Finding the pressure that gives VPtTe4 (P2/m) a chosen lattice parameter c

For VPtTe4 (P2/m), we look for the pressure at which the lattice parameter c equals 6.6737 Å within 0.0080 Å. Each run uses PBEsol in GPAW 26.7.0. Our calculations admit no settings other than 0, 2, 4, 6 and 8 GPa.

We begin at 0 GPa and obtain 6.8414 Å.

The value so far is too high. Since pressure usually shortens the lattice parameters, the next run moves to 2 GPa, which gives 6.7966 Å.

A straight line through the two latest runs meets the target near 7.5 GPa. The closest setting on offer is 8 GPa. It returns 6.6751 Å.

The value falls within the tolerance, which concludes the search.

The table that follows records each of these runs, arranged in the order in which they took place.

| pressure (GPa) | c (Å) |
|---|---|
| 0 | 6.8414 |
| 2 | 6.7966 |
| 8 | 6.6751 |